At which pressure does the lattice parameter a of YC2 (I4/mmm) reach 3.605 Å, within 0.006 Å? Calculations with r2SCAN+SOC in the unnamed code answer this. The choice is limited to 0, 3, 6 and 12 GPa, since these are the only settings at which runs can be made.

A first run is made at 3 GPa. It gives 3.639 Å.

Here the value is too high, and pressure usually shortens the lattice parameters. This points to 6 GPa as the next setting, which yields 3.607 Å.

Since this falls within the tolerance, the search is complete after two runs.